**A target effective hole mass among crystals that contain indium**

The question here is which of 12 crystals that contain indium has an effective hole mass of 1.80 mₑ, within 0.02 mₑ. The effective hole mass is calculated with LDA in VASP, one candidate at a time.

For each candidate, the minimum direct gap from earlier calculations is as follows.

```
candidate   structure  minimum direct gap (eV)
Al2Ga3InN6         Cm                     2.02
AlGaIn6N8        P3m1                     0.45
Al2InSb2As      I-4m2                     0.37
ScAlInN3         P3m1                     2.14
ScInO3            R-3                     3.60
GaIn4P5            Cm                     0.73
Y2InN3          P-3m1                     0.76
YScIn2N4         P4mm                     0.49
Sc3In2N5         Immm                     0.97
GaIn2P3            Cm                     0.72
Sc3AlInN5         R3m                     1.51
ScGaIn4N6        P3m1                     0.46
```

In earlier results for crystals that contain indium, the effective hole mass was mostly larger when the minimum direct gap was larger. The next candidate is chosen with this in mind.

The first candidate is Al2Ga3InN6, whose effective hole mass comes out at 0.63 mₑ. Since the value falls short of the target, ScInO3 was taken next because of its larger minimum direct gap of 3.60 eV. The result is 1.80 mₑ. So this is the crystal that was looked for, and no further candidates need to be checked.